Value of the biaxial strain in the (001) plane for a chosen isotopically pure lattice thermal conductivity at 300 K in RuAs2 (Pnnm)

Which biaxial strain in the (001) plane gives RuAs2 (Pnnm) an isotopically pure lattice thermal conductivity at 300 K of 34.2 W/(m K), within 0.3 W/(m K)? Runs with PET-MAD-S 1.6 in UPET settle the question. Calculations are available only at the following settings: -1, 0, +1 and +2 %.

A first run is made at 0 %. It gives 36.0 W/(m K). This is too high, and one run does not show which way to go. A second run at +1 % gives 34.0 W/(m K). The target of 34.2 W/(m K) is thus met within the tolerance, and the search stops here.